This section follows a search for the pressure that brings the band gap of NaI (rock salt) to 6.047 eV, with a tolerance of 0.020 eV, based on G0W0@PBE runs in ABINIT 10.8.3. The calculations start from structures that had already been relaxed with r2SCAN. Runs are available at 0, 1, 2, 3 and 4 GPa and at no other settings, which means the setting in question can only be one of these.

The first run, at 0 GPa, gives 5.603 eV. With the first run placed at an extreme setting and its result too low, the remaining choices all lay on one side of it. The search therefore continued with 2 GPa, and the result there was 5.840 eV. A straight line through the last two runs reaches the target at about 3.7 GPa, so the nearest available setting, 4 GPa, is taken next and gives 6.046 eV. Since the value is within the tolerance, the search ends at this run, having used three runs in total.